Which of the crystals that contain cobalt reaches a target formation energy

Which of 15 crystals that contain cobalt has a formation energy of -0.870 eV/atom, within 0.050 eV/atom? We calculate the formation energy candidate by candidate with PBEsol in SIESTA 5.4.2.

We start from the mean atomic mass, which is known for all candidates:

```
candidate           mean atomic mass (u)
Co3Pd2 (C2/m)                      77.93
Fe2CoNi2Pt3 (Fmm2)                109.16
Co2Ni9Pt (P4/mmm)                  70.10
CdCoO2 (R-3m)                      50.84
MgCo6Ge6 (P6/mmm)                  62.59
CoNiW2 (Pmmm)                     121.33
FeCo2Au4 (R-3m)                   137.37
AlCoCuAg (I-4m2)                   64.33
MgCo2O3 (Imm2)                     31.69
Fe2Co5Ni (P4/mmm)                  58.13
Co3Pd (Imm2)                       70.80
MnFe2Co (P3m1)                     56.39
FeCoNiPd (Pmmm)                    69.97
CoCuPd (P-3m1)                     76.30
CoNiW4 (R-3m)                     142.16
```

Earlier results indicate that, among crystals that contain cobalt, the formation energy is mostly higher when the mean atomic mass is higher. We let this guide the search. Candidate one is Fe2CoNi2Pt3, which yields -0.078 eV/atom. This is too high, so we take a crystal with a lower mean atomic mass next: MnFe2Co, whose mean atomic mass is 56.39 u. It gives 0.006 eV/atom. The rule of thumb fails for MnFe2Co, so more than the mean atomic mass matters here. We go on with the search. Since the result is too high, we go to a lower mean atomic mass: MgCo2O3, at 31.69 u, gives -1.306 eV/atom. From a linear estimate through the last two points, the target lies at a mean atomic mass of about 39.90 u. CdCoO2, at 50.84 u, comes closest and returns -0.841 eV/atom. This crystal matches the target of -0.870 eV/atom, and the search stops after four runs.